To answer at which biaxial strain in the (10-10) plane the strain normal to the plane of Pd (hcp) reaches -1.225 % within 0.200 %, runs with PBE in GPAW are carried out. Only the settings -2, -1, +1 and +2 % were available for the runs.

At +2 %, the first run yields -2.209 %. It is known that a crystal that is stretched in a plane usually gets thinner across it. With the present value too low, the next run therefore uses +1 %, which yields -1.178 %. This is within the tolerance, so the search ends here. Between the runs, interpolation places exactly -1.225 % at about +1.05 %.